Task: set the pressure so that the minimum optical phonon frequency of CuAu2Sn (Heusler) is 72 cm⁻¹, within 1 cm⁻¹. Method: r2SCAN. Program: VASP 6.6.1. The choice of setting is limited to 0, 2, 4 and 6 GPa.

The search starts at 6 GPa. The result is 88 cm⁻¹. The value from the first run is too high. That run used an extreme setting, so only one direction is left. We take 2 GPa next. The result is 80 cm⁻¹.

Right direction, too short a step. Next run further on, at 0 GPa: 73 cm⁻¹. This lies within the tolerance. The search is complete after three runs.

The table gives every run in sequence.

\begin{tabular}{lr}
\hline
pressure (GPa) & min. optical phonon at Γ (cm⁻¹) \\
\hline
6 & 88 \\
2 & 80 \\
0 & 73 \\
\hline
\end{tabular}